Target: a density of 8.6 g/cm³ ± 0.1 g/cm³ for BaSn2PbO6 (Pmm2). Setting varied: pressure. Method: CHGNet 0.3.0 in the chgnet package. Runs are available only at 0, 4, 8 and 16 GPa.

A first calculation at 0 GPa yields 7.8 g/cm³. The current value is too low, and pressure raises the density. This points to 4 GPa as the next setting. It gives 8.0 g/cm³.

From the last two runs, a straight line places the target at roughly 16.0 GPa, so the nearest available setting, 16 GPa, is run next and gives 8.5 g/cm³. The value falls inside the tolerance, and the search ends here.